# Reaching a chosen band gap in ScGa2InO6 (R3) by adjusting the pressure

At which pressure does ScGa2InO6 (R3) attain a band gap of 3.211 eV, within 0.020 eV? PBEsol calculations in Quantum ESPRESSO 7.5 address this. Runs are available at 0, 3, 6 and 12 GPa and at no intermediate values.

Starting from 0 GPa, the result is 2.789 eV.

Starting from the outermost setting produced a result that was too low. This leaves one side of the range, and 3 GPa is tried next, giving 2.905 eV.

Following a straight line through the latest pair of runs points to roughly 10.9 GPa. The calculation at 12 GPa returns 3.198 eV.

The result agrees with the target of 3.211 eV within the tolerance, and the search is complete.